# Solution: choosing among films that contain magnesium by electron affinity

Using PBE in CP2K, we calculate the electron affinity of 13 films that contain magnesium one by one until we find an electron affinity of 3.544 eV within 0.070 eV. The crystal structures had been relaxed with PBEsol before these calculations.

Previous calculations have already given the band gap of all candidates, summarised below.

```
candidate        crystal structure    film  band gap (eV)
CaMgSi(001)                   Pnma   8.2 Å            0.2
MgTiO3(0001)                   R-3   9.2 Å            3.7
Mg5Se2S3(010)                   Cm   6.1 Å            2.8
Mg2P2O7(110)                  C2/m   5.0 Å            4.5
MgZn3Hg2O6(100)                 C2   5.1 Å            1.8
MgTi2O5(001)                  Cmcm  15.0 Å            2.2
MgPbSeS(11-20)                 R3m   6.0 Å            0.9
CaMgTe2(11-20)                P3m1   4.7 Å            2.2
MgSiO3(100)                   Pnma   9.9 Å            3.5
Mg2AsI(11-20)                 P3m1   8.2 Å            1.2
ScAlMgO4(11-20)                R3m   8.1 Å            3.7
MgZnO2(010)                     Cm   8.2 Å            2.1
MgHf2O5(001)                  Cmcm   5.2 Å            3.4
```

Among films that contain magnesium, a larger band gap has so far mostly gone with a smaller electron affinity. This guides the choice of the next candidate. We start with MgHf2O5(001) and obtain 2.131 eV. As the value falls short of the target, the next candidate is chosen with a smaller band gap. This is Mg2AsI(11-20) (1.2 eV), which yields 3.643 eV. That is too high, so the next candidate has a larger band gap: MgZn3Hg2O6(100), with 1.8 eV. It gives 4.127 eV. This is a step in the wrong direction: MgZn3Hg2O6(100) moved away from the target even though the band gap suggested otherwise. We carry on. Since the result exceeds the target, the next candidate is chosen with a larger band gap. This is Mg5Se2S3(010), with a band gap of 2.8 eV, and its calculation yields 3.130 eV. The result is below target, so MgZnO2(010), with a smaller band gap of 2.1 eV, is next. It gives 3.546 eV. So this is the crystal we were looking for.